### A target band gap among crystals that contain tellurium

The task is to find which of 11 crystals that contain tellurium has a band gap of 1.23 eV, give or take 0.07 eV. Each candidate is calculated in turn with PBEsol, using VASP.

The following table shows the mean atomic mass of each candidate, a property available before the search begins.

```
candidate	structure	mean atomic mass (u)
LaYCu2Te2O2	P4mm	80.26
SrPb2TeO6	Fm-3m	72.56
ZnCdHg10Te12	P1	154.79
Hg3SnTeS3	Pmm2	118.03
Zn2Cd2TeSe3	R3m	90.01
Rh3Te4	C2/m	117.02
MgCdTe2	Cm	97.98
Sr2Ag2TeC	P-6m2	88.43
Mg6Te3Se2S	Pm	59.89
Sn2Pb2TeSe2S	Pmmm	121.18
Ag2HgSiTeSe3	Cm	101.12
```

Earlier results for crystals that contain tellurium show that those with a higher mean atomic mass mostly have a smaller band gap. This trend guides the choice among the candidates.

For ZnCdHg10Te12, tried first, the band gap is 0.33 eV. Too low, so we move to a lower mean atomic mass. The choice is Sn2Pb2TeSe2S, whose mean atomic mass is 121.18 u, and its result is 0.00 eV. The rule of thumb does not hold for Sn2Pb2TeSe2S, whose result moved away from the target. Other things besides the mean atomic mass matter, so the search continues. To bring the value up toward the target, we take LaYCu2Te2O2, with a lower mean atomic mass of 80.26 u. Its result is 1.21 eV. That result lies within the tolerance, which makes this crystal the one being sought. The search ends after three runs.